Searching among crystals of space group Cmmm for a given density

Which of 11 crystals of space group Cmmm has a density of 16.4 g/cm³, within 0.3 g/cm³? The density is calculated for one candidate at a time with PBEsol in VASP 6.6.1.

Already available for all candidates is the mean atomic mass, listed here:

<table>
<tr><th>candidate</th><th>mean atomic mass (u)</th></tr>
<tr><td>Sr3HfSn2O9</td><td>55</td></tr>
<tr><td>TiGe3O8</td><td>33</td></tr>
<tr><td>SiCO4</td><td>17</td></tr>
<tr><td>TiNi2IrSi8</td><td>49</td></tr>
<tr><td>SrCu2O3</td><td>44</td></tr>
<tr><td>CaCu2Pt3</td><td>125</td></tr>
<tr><td>Co2NiPt3</td><td>127</td></tr>
<tr><td>HfNb3O8</td><td>49</td></tr>
<tr><td>YGa3Ni</td><td>71</td></tr>
<tr><td>SiSn3O8</td><td>43</td></tr>
<tr><td>Ta2NbRuO8</td><td>57</td></tr>
</table>

Earlier results for crystals of space group Cmmm show that those with a higher mean atomic mass mostly have a higher density. This guides the choice of the next candidate. The first candidate is TiNi2IrSi8, with a density of 5.7 g/cm³. That is too low, so a crystal with a higher mean atomic mass comes next: CaCu2Pt3, whose mean atomic mass is 125 u. It gives 12.7 g/cm³. The value falls short of the target. Next is Co2NiPt3, which has a higher mean atomic mass (127 u), and it gives 16.3 g/cm³. This is the crystal the search was looking for, found after three runs.